Which of 12 crystals that contain scandium reaches a volume per atom of 20.1 Å³, within 0.6 Å³? We compute candidates one by one using PET-MAD-S 1.6 in UPET 0.3.1. For guidance we list the known mean atomic mass of each candidate:

| candidate | structure | mean atomic mass (u) |
|---|---|---|
| Sc6AsN5 | P31m | 34.6 |
| Sc2TaBiO8 | I-4 | 50.7 |
| Y3ScCu4 | Im-3m | 70.7 |
| Cs2ScInBr6 | Fm-3m | 90.5 |
| Lu2ScTl9 | P-3m1 | 186.2 |
| Sc2AlInN4 | P4mm | 36.0 |
| Sc2Hf2Al3 | P6/mmm | 75.4 |
| ScGaO3 | R3 | 32.5 |
| ScAlAsP | Pmn2_1 | 44.5 |
| Sc2AlBN4 | Cm | 23.0 |
| ScBN2 | P3m1 | 20.9 |
| Sc4GaN5 | R-3m | 32.0 |

The choice follows a trend from earlier results: in crystals that contain scandium, the mean atomic mass and volume per atom mostly rise together, so a higher mean atomic mass points to a larger volume per atom. We begin the search at Sc2AlBN4, which yields 11.2 Å³. That is too low, so we move to a crystal with a higher mean atomic mass: Y3ScCu4, at 70.7 u. It gives 19.9 Å³. This crystal fits 20.1 Å³, so the search closes after two runs.